### Searching crystals of four elements for a given mean nearest-neighbour distance

Calculations with r2SCAN in the unnamed plane-wave code, done one candidate at a time, were used to find which of 13 crystals of four elements has a mean nearest-neighbour distance of 2.2698 Å, within 0.0300 Å. The mean atomic mass of each candidate is already known:

```
candidate             mean atomic mass (u)
ZnSnPbSe4 (I-4)                      101.0
AlGaBAs3 (P3m1)                       55.4
TiNbAl5W (P4/mmm)                     57.4
Be2GeSnAs4 (I-4)                      63.6
NbSiSnC (P3m1)                        62.9
BaLaTi2O6 (Fm-3m)                     46.8
La2Mn2Se2O3 (I4/mmm)                  66.0
Li2TaNbO6 (C2)                        38.4
AlGa3Sb3P (R3m)                       79.1
TaNbGa2O8 (P2)                        45.1
YAlSi2O7 (C2)                         25.8
TiAlCoRu (F-43m)                      58.7
LaGdPt2Bi2 (P-4m2)                   184.0
```

The choice is guided by earlier results for crystals of four elements, where a higher mean atomic mass mostly came with a larger mean nearest-neighbour distance. I started with AlGa3Sb3P. Result: 2.5126 Å. Too high, so next a crystal with a lower mean atomic mass: AlGaBAs3 (55.4 u), which gives 2.2677 Å. That is close enough to 2.2698 Å to be within the tolerance, so this crystal is the one sought.